## A crystal with a chosen minimum direct gap among crystals of three elements

Among 13 crystals of three elements, we look for one with a minimum direct gap of 1.01 eV, within 0.07 eV. Each candidate is calculated in turn with PBE+D3(BJ) in GPAW.

Known from earlier work, the formation energy of each candidate is shown below.

```
candidate  structure  formation energy (eV/atom)
ZrTiS6            Pm                     -1.2631
Ga2HgSe4         I-4                     -0.4983
As4P3Br3          Cm                     -0.1135
PtSn3S8         C2/m                     -0.5349
Re3Se4Cl         P-1                     -0.4609
InSbSe3          R3m                     -0.3946
WMoSe4         P-3m1                     -0.6229
MgHgS10         C2/m                     -0.1309
Y2SeS2         P-3m1                     -1.6639
Zr2Hf3S10       C2/m                     -1.6976
Al2SbBr           Cm                     -0.1697
BiSbTe3       P2_1/m                     -0.1707
Ca4PI5        I4/mmm                     -1.7055
```

For crystals of three elements, previous calculations show a trend: as the formation energy rises, the minimum direct gap mostly falls. A higher formation energy therefore suggests a smaller minimum direct gap.

We begin with BiSbTe3. Its minimum direct gap comes out as 0.16 eV. This is too low, so a crystal with a lower formation energy is next: WMoSe4, with -0.6229 eV/atom. It gives 1.30 eV. A straight line through the last two results puts the target at a formation energy of about -0.5079 eV/atom. Of the remaining candidates, Ga2HgSe4 comes nearest, with -0.4983 eV/atom, and it gives 0.99 eV. Its value matches the target of 1.01 eV within the tolerance, so this is the crystal the search looked for.